Finding the share of Si replaced by W at which SiO2 (rutile) reaches a target density

This section asks which share of Si replaced by W gives SiO2 (rutile) a density of 11.1 g/cm³, within 0.3 g/cm³, and answers it with PET-OMAD-S calculations in UPET. Calculations can be done at 0, 25, 50, 75 and 100 % and at no other setting.

At 0 %, the first run gives 4.2 g/cm³. A value that is too low at the outermost setting leaves a single direction open. The search therefore continues with 50 % and obtains 8.1 g/cm³. A straight line through the last two runs reaches the target at about 88 %. The nearest setting available is 100 %, which gives 10.9 g/cm³. This is within the tolerance, and the search ends.